# Exercise: finding a wanted electron affinity among films with (110) faces

Our target is an electron affinity of 2.8 eV, with a tolerance of 0.1 eV. The candidates are 16 films with (110) faces. We compute their electron affinities one by one with r2SCAN in GPAW.

For each candidate, the band gap is known from earlier work. We list them here.

```
candidate      crystal structure                     film  band gap (eV)
Cs2PtBr6(110)              Fm-3m                   15.6 Å            1.6
ZnS(110)             zinc blende                    7.7 Å            3.0
ScInN2(110)               P4/mmm                    9.1 Å            0.3
Cs2SiF6(110)               Fm-3m                    9.4 Å            7.4
Si(110)                     Ia-3          4.7 Å, H-capped            2.4
MgGeP2(110)                I-42d                    4.1 Å            1.6
LiI(110)               rock salt                    6.4 Å            3.8
Al3SbAs2(110)                  –  12 Å, Sb at the surface            0.7
InCuSe2(110)               I-42d                    8.2 Å            0.9
KCl(110)               CsCl type                   13.2 Å            5.1
Na3Sb(110)                 Fm-3m                    8.0 Å            0.4
PbS(110)               rock salt                   10.4 Å            0.2
AlN(110)             zinc blende                    7.7 Å            2.8
MgSnAs2(110)               I-42d                    4.3 Å            1.6
TiCoSb(110)         half-Heusler                    8.3 Å            0.3
SrCaOsH6(110)              F-43m                    5.2 Å            2.5
```

Among films with (110) faces, a larger band gap mostly goes with a smaller electron affinity. This is known from earlier results. It helps us choose the next candidate.

1. A first calculation for SrCaOsH6(110) yields an electron affinity of 1.5 eV.
2. The last result lies below the target. We pick Al3SbAs2(110), since its band gap of 0.7 eV is smaller. Its result is 4.2 eV.
3. Too high. Next comes Si(110), with a larger band gap of 2.4 eV. It yields 2.8 eV.

The value matches the target within the tolerance. This crystal is the one sought, found after three runs.